Calculations with PBE in GPAW 26.7.0 are used to find the share of Cs replaced by Rb that gives CsGaS2 (C2/c) a density of 3.35 g/cm³, with a tolerance of 0.02 g/cm³. Runs are available at 0, 25, 50, 75 and 100 % and at no intermediate or further settings.

At 100 %, the first calculation gives 2.98 g/cm³. The first run used a setting at one end of the available range, and the result was too low. Only settings on one side are therefore left, and 75 % was run next. It gave 3.08 g/cm³.

From the last two runs, a linear estimate gives roughly 8 %. The next run is therefore at 0 %, the nearest possible setting, and gives 3.34 g/cm³. This is within the tolerance, so the search ends after three runs.